The pressure at which Si5Ge (P3m1) attains a volume per atom of 19.89 Å³, within 0.04 Å³, is sought through calculations with PET-MAD-S 1.6 in UPET. The runs are restricted to 0, 1, 2, 3 and 4 GPa.

The search starts at 0 GPa, with 20.56 Å³.
With the current value too high, the search moves to 2 GPa, because pressure lowers the volume per atom. This setting gives 20.10 Å³.
A linear estimate places the target at about 2.9 GPa. The run at the nearest setting, 3 GPa, yields 19.89 Å³.
The result matches the target of 19.89 Å³ within the tolerance, so the search ends after three runs.